For TaNb2VN4 (Pmm2), the pressure that brings the volume per atom to 9.867 Å³ within 0.010 Å³ was sought through calculations with PBEsol in GPAW. Results can be obtained at 0, 3, 6 and 9 GPa, and at no other settings.

At 0 GPa, the first calculation yielded 10.121 Å³. The result up to this point was too high. This, together with the fact that pressure lowers the volume per atom, led to 3 GPa being calculated next, and 10.035 Å³ was obtained. According to a straight line through the two latest results, the target lies at about 8.9 GPa. At 9 GPa, the nearest possible setting, 9.871 Å³ was obtained. The value agrees with the target of 9.867 Å³ within the tolerance, and the search was therefore stopped after three runs.